We search for the biaxial strain in the (001) plane at which the in-plane stress of Si (diamond) reaches −3.462 GPa within 0.300 GPa, using PBE calculations in ABINIT. The available settings are limited to -2, -1, +1 and +2 %.

At −1 %, the first calculation yields −1.733 GPa. So far the result is too high. From physics, more stretching needs more tensile stress. This points to −2 %, and the run gives −3.576 GPa. This satisfies the tolerance, and the search concludes. By interpolation, the value would equal −3.462 GPa at approximately −1.94 %.